We look for the biaxial strain in the (0001) plane at which C (P6_3/mmc) has a volume per atom of 8.89 Å³. A deviation of up to 0.03 Å³ is accepted. Each run is an r2SCAN+rVV10 calculation with VASP 6.6.1. Runs can be done at 0, +1, +2 and +3 % and nowhere else. Any answer has to come from one of these settings.

The search begins at 0 %, with a result of 8.68 Å³.

The search stands at a value that is too low. It is known that stretching a crystal usually gives it more volume. Following that, the next setting is +1 %. It gives 8.88 Å³. This matches 8.89 Å³ within the tolerance. No further runs are needed.